**Search among crystals that contain palladium for a target maximum atomic spin moment**

PBEsol calculations in Quantum ESPRESSO are run one candidate at a time to find which of 10 crystals that contain palladium has a maximum atomic spin moment of 0.9 μB, within 0.1 μB.

For the candidates, earlier calculations provide the density of states near the Fermi level listed here.

| candidate | structure | DOS within 0.2 eV of the Fermi level (states/eV per atom) |
|---|---|---|
| Mn2Co3Pd | P3m1 | 1.2 |
| Fe2Co2Ni3Pd | Pmm2 | 0.7 |
| ZnCo3Ni3Pd | P4mm | 1.2 |
| Fe2CoNi4Pd | Pmmm | 0.6 |
| MnFe6PdPt2 | P4mm | 0.9 |
| Fe3PdN | Pm-3m | 0.8 |
| NiPd3 | P6_3/mmc | 1.9 |
| FePd3 | R-3m | 0.9 |
| NiPd | Pmmn | 1.6 |
| Fe2Pd | P6_3/mmc | 1.1 |

Among crystals that contain palladium, a higher density of states near the Fermi level has mostly gone with a smaller maximum atomic spin moment in earlier results. The search uses this as a guide.

Fe2Co2Ni3Pd is the first candidate. Its maximum atomic spin moment is 2.9 μB. NiPd follows, as its density of states near the Fermi level of 1.6 states/eV per atom is higher and the last result was too high. The result is 0.8 μB. That value lies within the tolerance, and the search among crystals ends here after two runs.